We searched for the share of Si replaced by Ge at which FeSi (P2_13) had a density of 6.547 g/cm³, allowing a deviation of 0.090 g/cm³. All runs used MACE-MPA-0 in MACE. We could only run calculations at 0, 12.5, 50, 75 and 100 %, so we limited the search to these settings.

We started at 75 % and got 7.963 g/cm³.

That was too high. To learn which way the value changed, we ran a second calculation at 12.5 %, which gave 6.769 g/cm³.

The last two runs defined a straight line, which met the target at about 1 %. We chose 0 % as the nearest setting, and it gave 6.484 g/cm³.

That result fell within the tolerance of the target, and we ended the search after three runs.

The table below lists all the runs described above, in the order in which they were made.

```
share replaced (%),density (g/cm³)
75,7.963
12.5,6.769
0,6.484
```